Calculations with PBEsol in SIESTA were used to find the pressure at which CoNi4Si10 (I4/m) has a volume per atom of 12.54 Å³, within 0.03 Å³. No setting other than 0, 2.5, 5 and 10 GPa is accessible to the calculations.

We started at 0 GPa and obtained 12.91 Å³. So far the result is too high. It is known that pressure lowers the volume per atom. The search therefore moves to 2.5 GPa. There the value is 12.72 Å³.

The last two runs define a straight line that meets the target at roughly 4.9 GPa. The nearest setting we could use was 5 GPa, and it gave 12.55 Å³. This lies within the tolerance of the target value. No further runs are needed.

The runs described in this section are listed below in the order of execution.

| pressure (GPa) | volume per atom (Å³) |
|---|---|
| 0 | 12.91 |
| 2.5 | 12.72 |
| 5 | 12.55 |